## On the biaxial strain in the (001) plane required for a given in-plane stress of BaZr2PbO6 (P4/mmm)

The aim is to find the biaxial strain in the (001) plane at which the in-plane stress of BaZr2PbO6 (P4/mmm) equals 1.771 GPa, within a tolerance of 0.300 GPa. The calculations use PET-OMAD-S in UPET 0.3.1. The set of settings at which calculations were possible is limited to -1, -0.5, +0.5 and +1 %.

Calculated at -0.5 %, the value is -1.778 GPa. The value obtained so far is too low. Since more stretching needs more tensile stress, the next run uses +0.5 %, which gives 1.682 GPa. This lies within the tolerance around the target of 1.771 GPa, and the search ends after two runs.